At which share of N replaced by C does the density of states near the Fermi level of TaNbN2 (C2) reach 0.26 states/eV per atom, within 0.02 states/eV per atom? We answer this with BLYP calculations in SIESTA. Before these calculations, each structure was relaxed with PBE. The accessible settings are restricted to 0, 33.3, 66.7, 83.3 and 100 %.

Starting at 0 % gives 0.13 states/eV per atom. The first run, at an extreme setting, gave a value too low, so only settings on one side remain. 66.7 % is next and gives 0.43 states/eV per atom. A linear estimate from the last two runs points to about 29 %. We run the nearest setting, 33.3 %, and obtain 0.25 states/eV per atom. This is within tolerance of the target, and no further runs are needed.